Which of the films with (110) faces has the wanted ionisation energy

Here we search 10 films with (110) faces for an ionisation energy of 5.798 eV, allowing 0.080 eV. The calculations use r2SCAN in VASP and treat one candidate at a time.

The following table gives the mean nearest-neighbour distance for each candidate, as obtained in earlier calculations.

| candidate | crystal structure | film | mean nearest-neighbour distance (Å) |
|---|---|---|---|
| Rb2SiF6(110) | Fm-3m | 11.9 Å | 1.968 |
| ZrSnS4(110) | Imma | 10.3 Å | 2.454 |
| SrMgSe2(110) | P4/mmm | 14.8 Å | 2.831 |
| CsCl(110) | CsCl type | 14.1 Å | 3.554 |
| CdO(110) | zinc blende | 7.2 Å | 2.137 |
| Ba2S3(110) | I4_1md | 4.2 Å | 2.616 |
| Sn4PbSe5(110) | I4/mmm | 6.0 Å | 2.729 |
| SrC2(110) | I4/mmm | 8.7 Å | 1.764 |
| Al2AsP(110) | Pmn2_1 | 3.4 Å | 2.310 |
| Ga2SeS(110) | Pmn2_1 | 10.4 Å | 2.330 |

To choose among the candidates, we use a trend seen in earlier results for films with (110) faces: those with a larger mean nearest-neighbour distance mostly show a lower ionisation energy.

The first candidate is CsCl(110), and its ionisation energy comes out as 5.678 eV. That lies below the target, so we look for a smaller mean nearest-neighbour distance. The choice is SrMgSe2(110), whose mean nearest-neighbour distance is 2.831 Å, and the result is 4.635 eV. For SrMgSe2(110), the value went the wrong way, contrary to the rule of thumb. The mean nearest-neighbour distance evidently does not decide everything, and the search goes on. We are below the target, and a crystal with a smaller mean nearest-neighbour distance comes next: Ga2SeS(110), at 2.330 Å. Its result is 5.813 eV. The result lies within the tolerance, which makes this the crystal sought. No further candidates need to be checked.